For Ti3SiC2 (P6_3/mmc), find the biaxial strain in the (0001) plane that gives a volume per atom of 11.84 Å³, to within 0.02 Å³. You compute each setting with CHGNet 0.3.0 in the chgnet package. Only the settings -1.6, -0.8, 0, +0.8 and +1.6 % are available for runs.

Run one uses 0 % and returns 12.03 Å³.

The current value is too high. From physics we know that stretching a crystal usually gives it more volume, so −0.8 % is the sensible next choice. It yields 11.95 Å³.

A straight line through the last two runs reaches the target at about −1.90 %. The nearest available setting is −1.6 %, which gives 11.85 Å³.

The value is within the tolerance, and the search ends after three runs.